At which pressure does CsPbF3 (cubic perovskite) reach a width of the top valence band of 3.69 eV, to within 0.03 eV? This is settled by PBEsol calculations run in the unnamed plane-wave code. Only -2, -1, 0, 0.3, 0.7, 1.5, 3, 7.5 and 10 GPa are available as settings for the runs.

A first run is made at 7.5 GPa and gives 4.71 eV. That is too high, and one run does not show which way to move, so a second run goes at 0.7 GPa. It gives 3.69 eV. That is within tolerance, so the search stops here.